Among 8 crystals of space group P-4m2 that contain tin, we look for one whose lattice parameter a comes to 4.3350 Å, allowing 0.0300 Å. The lattice parameter a is obtained with TPSS in VASP, candidate by candidate. The table below lists the mean atomic mass of each candidate, which is already known.

| candidate | mean atomic mass (u) |
|---|---|
| SiSn2Pb | 118.2 |
| HfSnN2F2 | 60.5 |
| Ge3Sn | 84.1 |
| SiGeSn2 | 84.5 |
| ScInSnC2 | 60.5 |
| SnC3 | 38.7 |
| Si3Sn | 50.7 |
| SiSn2C | 69.4 |

Among crystals of space group P-4m2 that contain tin, a higher mean atomic mass has mostly gone together with a larger lattice parameter a in earlier results, and the search makes use of this.

For HfSnN2F2, the first candidate, the calculation gives 3.6494 Å. Since the value falls short of the target, the search moves to SiGeSn2, whose mean atomic mass of 84.5 u is higher. Its result is 4.3295 Å. This crystal is the one sought, and the search ends after two runs.